# Tuning the film height of BiSbTe2Se (single layer) by strain along the line at right angles to a shortest lattice vector under uniaxial stress

Target: a film height of 7.11 Å for BiSbTe2Se (single layer), within 0.01 Å. Calculations with PBEsol in GPAW search over strain along the line at right angles to a shortest lattice vector under uniaxial stress. Available settings for runs: 0, +1.5, +3 and +4.5 %, and none in between.

At 0 %, the result is 7.15 Å.

The first run used the extreme setting and gave a value that is too high, so only settings on one side remain. The next is +1.5 %, which gives 7.11 Å. The result lies within tolerance, and the search is complete after two runs.